On the pressure required for a given density of Co4Ni3Cu (Pmmm)

The aim was a density of 9.87 g/cm³ for Co4Ni3Cu (Pmmm), to within 0.01 g/cm³, by adjusting the pressure. The calculations used LDA in VASP 6.6.1. Please keep in mind that only 0, 2, 4 and 6 GPa can be computed. Intermediate settings are not accessible.

At 6 GPa, the calculation gives 9.94 g/cm³.

Because pressure raises the density, and the current value is too high, the appropriate next step is 2 GPa. The run there gives 9.79 g/cm³.

Drawing a straight line through the two most recent points puts the target near 4.1 GPa, so the next run is at 4 GPa, the closest setting available, and it yields 9.87 g/cm³.

The result is within the tolerance, which ends the search after three runs.